Starting from 9 crystals of space group Cc, candidates were calculated one by one with PBE in VASP to find one with a longitudinal speed of sound of 7.8 km/s, within 0.2 km/s.

Earlier calculations had already given the volume per atom for every candidate, as shown in the following table.

| candidate | volume per atom (Å³) |
|---|---|
| LiPSe2 | 22.00 |
| SiSnN2O | 15.28 |
| BaSeS | 32.43 |
| TiSiN2O | 14.39 |
| AlAgSeS | 23.35 |
| HfGeN2O | 17.47 |
| SnCO4 | 13.46 |
| GaCuSeS | 20.86 |
| ZrSiN2O | 15.65 |

In earlier results for crystals of space group Cc, those with a larger volume per atom mostly had a lower longitudinal speed of sound, and this trend guided the search.

The first calculation, for GaCuSeS, gave a longitudinal speed of sound of 4.7 km/s. To raise the value, a smaller volume per atom was needed. TiSiN2O, with a volume per atom of 14.39 Å³, came next and gave 7.9 km/s. The target of 7.8 km/s was met by TiSiN2O, at 7.9 km/s, after two runs.